**Sheets that contain tellurium: screening by minimum direct gap**

Among 9 sheets that contain tellurium, the one with a minimum direct gap of 0.63 eV, within 0.03 eV, is sought. Candidates are calculated one after another with PBE+D3(BJ), using GPAW 26.7.0. For each candidate, the mean nearest-neighbour distance has been determined in earlier calculations:

| candidate | form | mean nearest-neighbour distance (Å) |
|---|---|---|
| Ga4TeSe3 | single layer | 2.4912 |
| Mo2TeSe3 | single layer | 2.5588 |
| Bi4Te2Se3S | 2 layers | 2.9227 |
| BiSb3Te2Se4 | single layer | 2.8427 |
| Hf3TeSe5 | 2 layers | 2.6840 |
| Ga2TeSe | parallel, Te over Se | 2.5178 |
| Bi2Te3 | parallel, Te over a deeper Te | 3.0935 |
| Bi4Te3Se3 | single layer | 2.9551 |
| GaInTe2 | parallel, Te over a hollow | 2.6910 |

In selecting candidates, use was made of the observation that sheets that contain tellurium with a larger mean nearest-neighbour distance mostly have a smaller minimum direct gap, according to earlier results. The search begins with Ga4TeSe3, which gives 1.62 eV. Since the result is too high, Bi2Te3 is chosen next for its larger mean nearest-neighbour distance of 3.0935 Å. Its calculated value is 0.58 eV. This result is too low, so a crystal with a smaller mean nearest-neighbour distance is taken next: Bi4Te3Se3, with 2.9551 Å. It gives 1.33 eV. The search ended without a result. On the evidence of the computed values and the rule that guided the selection, the sought crystal would have a mean nearest-neighbour distance between 2.9551 Å and 3.0935 Å, but none of the remaining untried candidates falls within that range. The closest value obtained was that of Bi2Te3, at 0.58 eV.